To find the biaxial strain in its plane that gives PtO2 (single layer) a minimum optical phonon frequency of 503.33 cm⁻¹ (within 1.00 cm⁻¹), I ran a series of PBEsol calculations in VASP 6.6.1. Only the following settings can be run: -1.6, -0.8, 0, +0.8 and +1.6 %.

At +1.6 % the result is 484.80 cm⁻¹. The first run used a setting at one end of the range, and its value came out too low. That leaves only the settings on one side, so the next run uses +0.8 %. It gives 490.24 cm⁻¹. A linear estimate based on the last two runs suggests -1.12 %. The closest setting is -0.8 %, and the calculation there gives 503.43 cm⁻¹. This result is close enough to 503.33 cm⁻¹, and the search ends after three runs.